This search goes through 14 crystals that contain tantalum to find a formation energy of -3.148 eV/atom within 0.100 eV/atom. The calculations use PBE in CP2K, one candidate at a time.

The mean nearest-neighbour distance of each candidate is known from earlier calculations. The values are listed below.

| candidate | mean nearest-neighbour distance (Å) |
|---|---|
| TaW3Mo2B2P2 (Pm) | 2.26 |
| TaC (P6_3mc) | 2.08 |
| TaSbO4 (Cmmm) | 2.04 |
| Ta2NbC3 (C2/m) | 2.22 |
| LiTa2AgO6 (R3) | 2.00 |
| HfTaCo4Ge4 (Cmmm) | 2.42 |
| ZrTa2C3 (P-3m1) | 2.25 |
| ScTaO4 (Pmn2_1) | 1.91 |
| HfTaN2 (P4/mmm) | 2.23 |
| CaTa2O6 (P4_2/mnm) | 2.02 |
| Ta2Ru2CN3 (C2/m) | 2.08 |
| TaWGe4 (P4/mmm) | 2.74 |
| ZrTaWC3 (P3m1) | 2.23 |
| Ba2TaRuO6 (P4/mmm) | 2.17 |

Among crystals that contain tantalum, a larger mean nearest-neighbour distance mostly goes with a higher formation energy. This is known from earlier results. We use it to choose the next candidate.

The search starts with TaW3Mo2B2P2, which gives -0.285 eV/atom.

This result is too high, so the next candidate should have a smaller mean nearest-neighbour distance. It is ScTaO4, with a mean nearest-neighbour distance of 1.91 Å, and gives -3.177 eV/atom.

This crystal meets the target within the tolerance. The search is complete.